Calculations with PBE in VASP, made for one candidate at a time, are to find which of 10 crystals that contain magnesium has a refractive index of 1.856, within 0.040. The table below lists the band gap of each candidate, taken from calculations made earlier.

| candidate | structure | band gap (eV) |
|---|---|---|
| MgTe | rock salt | 0.421 |
| MgZnO2 | Pmmn | 1.877 |
| MgH2 | rutile | 3.721 |
| Mg3ZnO4 | P-43m | 2.648 |
| MgPb2SeS2 | Immm | 0.557 |
| MgCdTe2 | P-4m2 | 1.374 |
| Mg4PI5 | P-62m | 1.186 |
| MgTe | zinc blende | 2.321 |
| Mg4PdO6 | R-3c | 1.969 |
| Mg3Zn2CdS6 | P3m1 | 1.911 |

Among crystals that contain magnesium, a larger band gap has mostly gone together with a lower refractive index in earlier results, and the choice of candidates follows this trend.

1. The first candidate is MgPb2SeS2, whose refractive index comes out as 3.425.
2. The value exceeds the target, so the search moves to a larger band gap, taking Mg3ZnO4 (2.648 eV). Its result is 1.832.

After two runs, Mg3ZnO4 is found to meet the target, with 1.832.